# Matching a chosen minimum direct gap within crystals of space group Imm2

Which of these 10 crystals of space group Imm2 comes to a minimum direct gap of 1.349 eV within 0.100 eV? Candidates are taken one at a time, with PBEsol calculations in GPAW 26.7.0.

The mean atomic mass of every candidate is already known and is listed below.

| candidate | mean atomic mass (u) |
|---|---|
| Al3In2As5 | 68.5 |
| CaZrAl2O6 | 28.1 |
| Si3Ge2Sn | 58.0 |
| HfSi2GeO8 | 36.3 |
| Cd2PbS3 | 88.0 |
| Mg2CdWSe6 | 81.9 |
| Mg5TeSe2S2 | 47.1 |
| HfSi2SnO8 | 40.1 |
| Mg2Zn2SiGeO8 | 29.1 |
| Si9Ge | 32.5 |

Among crystals of space group Imm2, a higher mean atomic mass has mostly gone with a smaller minimum direct gap in earlier results. The search uses this as a guide.

We begin with HfSi2GeO8. Its minimum direct gap is calculated as 2.662 eV. As the result is above the target, the next candidate should have a higher mean atomic mass. Si3Ge2Sn, at 58.0 u, comes out at 0.232 eV. A straight line through the last two results puts the target at a mean atomic mass of about 48.0 u. Of those left, Mg5TeSe2S2 (47.1 u) is nearest, and it gives 1.787 eV. Search closed without a match. On the results so far and the rule guiding the search, the crystal sought should have a mean atomic mass between 47.1 u and 58.0 u, but none of the untried candidates falls in that range. The nearest result was that of Mg5TeSe2S2, at 1.787 eV.